The aim is to find the pressure at which SrSiO3 (cubic perovskite) has a volume per atom of 9.75 Å³, within 0.03 Å³. Method: HSE06 in VASP 6.6.1. The search is limited to 0, 5, 10 and 15 GPa, as runs at other settings are not possible.

A run at 15 GPa yields 9.20 Å³.
10 GPa comes next, because pressure lowers the volume per atom and the value so far is too low. It gives 9.37 Å³.
The last two results, joined by a straight line, hit the target at about -1.2 GPa. A run at 0 GPa, the nearest setting, gives 9.75 Å³.
Close enough to the target. Search finished after three runs.